The question here is at which biaxial strain in the (0001) plane the band gap of TiGeO3 (R-3) reaches 1.03 eV, within 0.01 eV. We answer it with PBEsol calculations in GPAW. The crystal structures had been relaxed with rev-vdW-DF2 before these calculations. Only the settings -3, -2, -1 and 0 % can be computed, and the search is restricted to these values.

A first run at 0 % yields 1.15 eV.

Because the first run already sat at the end of the range and came out too high, every remaining setting lies on one side of it. We therefore continued with −2 % and obtained 1.04 eV.

Since this is within the tolerance, we stop here.